# Screening films with (110) faces to match a target electron affinity

In this example we had 12 films with (110) faces and wanted to find one with an electron affinity of 3.084 eV, within 0.100 eV. We calculated the electron affinity with HSE06@PBE in GPAW 26.7.0, one candidate at a time. All structures had been relaxed with LDA before we ran the calculations described here. The band gap of each candidate was already known from earlier calculations. We listed these values in the table below.

| candidate | crystal structure | film | band gap (eV) |
|---|---|---|---|
| In3SbP2(110) | – | 12 Å, Sb at the surface | 0.9 |
| MgO(110) | zinc blende | 11.2 Å | 4.6 |
| AlAgTe2(110) | I-42d | 6.6 Å | 1.2 |
| SrF2(110) | fluorite | 8.0 Å | 7.6 |
| GaSb(110) | – | 9 Å, Sb at the surface | 1.0 |
| ZrSnS4(110) | Imma | 10.2 Å | 2.0 |
| Na2S(110) | antifluorite | 11.3 Å | 3.3 |
| ZnTe(110) | zinc blende | 10.6 Å | 2.5 |
| K2Se3(110) | Cmc2_1 | 12.0 Å | 1.7 |
| Si2N2O(110) | – | 14 Å, N at the surface | 5.3 |
| CdO(110) | – | 14 Å, Cd at the surface | 1.0 |
| MgCd3O4(110) | – | 14 Å, Mg at the surface | 1.5 |

We used a trend seen in earlier results for films with (110) faces: those with a larger band gap mostly had a smaller electron affinity. This guided which candidate we picked.

1. As the first candidate we took Na2S(110). The result was 2.062 eV.
2. Too low. We moved to a crystal with a smaller band gap and chose K2Se3(110), at 1.7 eV. Its result was 3.062 eV.

The value lay within the tolerance, so this crystal was the one, and the search was complete after two runs.